Searching crystals of space group Cm for a target minimum direct gap

We look for a crystal among 10 crystals of space group Cm whose minimum direct gap is 1.8 eV, to within 0.1 eV. Each candidate is calculated separately with r2SCAN+D3(BJ), using the unnamed plane-wave code. Structural relaxation was done beforehand, with PBE. We already know the mean atomic mass of all candidates, as listed here.

| candidate | mean atomic mass (u) |
|---|---|
| Ga3InP4 | 55.99 |
| Ga4SbAs2P | 72.68 |
| AlIn5N6 | 57.09 |
| Na4SiGeO6 | 24.06 |
| Ga3InN4 | 47.50 |
| GaIn2N3 | 56.90 |
| ZnCd2HgSe4 | 100.83 |
| Ga3InAs4 | 77.96 |
| Sc2AlInN4 | 35.97 |
| Zn2Cd3S5 | 62.83 |

Among crystals of space group Cm, a higher mean atomic mass mostly goes with a smaller minimum direct gap, as earlier results show. We use this to choose which candidate to calculate.

Run 1: Na4SiGeO6, which gives 4.1 eV. Too high. The next candidate should have a higher mean atomic mass, so we take Zn2Cd3S5, whose mean atomic mass is 62.83 u. Result: 1.8 eV. This crystal is therefore the one we were looking for, and the search ends after two runs.